Out of 8 films with (11-20) faces, one with an electron affinity of 3.29 eV is sought, within 0.03 eV. Each candidate is calculated in turn with PBE in GPAW 26.7.0. The table below gives the band gap of every candidate, taken from earlier calculations.

<table>
<tr><th>candidate</th><th>crystal structure</th><th>film</th><th>band gap (eV)</th></tr>
<tr><td>InCuO2(11-20)</td><td>P6_3/mmc</td><td>6.7 Å</td><td>0.293</td></tr>
<tr><td>Lu2Sc2BiSb2P(11-20)</td><td>–</td><td>9 Å, P at the surface</td><td>0.169</td></tr>
<tr><td>CdSiN2(11-20)</td><td>R3m</td><td>6.3 Å</td><td>0.676</td></tr>
<tr><td>HfZnSb2(11-20)</td><td>R3m</td><td>4.5 Å</td><td>0.605</td></tr>
<tr><td>AlInSbP(11-20)</td><td>P3m1</td><td>8.6 Å</td><td>1.215</td></tr>
<tr><td>GaAlSb2(11-20)</td><td>R3m</td><td>11.0 Å</td><td>0.607</td></tr>
<tr><td>ZnCdTe2(11-20)</td><td>R3m</td><td>9.0 Å</td><td>1.520</td></tr>
<tr><td>Zn2CdTe3(11-20)</td><td>P3m1</td><td>4.5 Å</td><td>2.154</td></tr>
</table>

Earlier results for films with (11-20) faces show that those with a larger band gap mostly have a smaller electron affinity. This guides the choice of the next candidate.

The first candidate is CdSiN2(11-20). Its electron affinity comes out as 4.58 eV. Since the value is too high, Zn2CdTe3(11-20) is chosen next for its larger band gap, 2.154 eV. It gives 3.28 eV. That settles it: this is the crystal that was looked for.